Our goal: tune the biaxial strain in the (001) plane until the Fermi velocity of CrRh3 (Cu3Au type) comes to 4.943 ×10⁵ m/s, to within 0.010 ×10⁵ m/s. Each run is an r2SCAN calculation done in GPAW. The settings we can run are -2, -1, 0, +1 and +2 %, and those are the only ones available to us.

We begin at +2 %, which gives 4.843 ×10⁵ m/s. Starting at the edge of the available settings gave a value below what we want. Nothing lies past that edge, so the search can only continue inward, with +1 %. That run gives 4.945 ×10⁵ m/s. Close enough, so no further runs are needed. For the record, an interpolation between runs puts exactly 4.943 ×10⁵ m/s at roughly +1.02 %.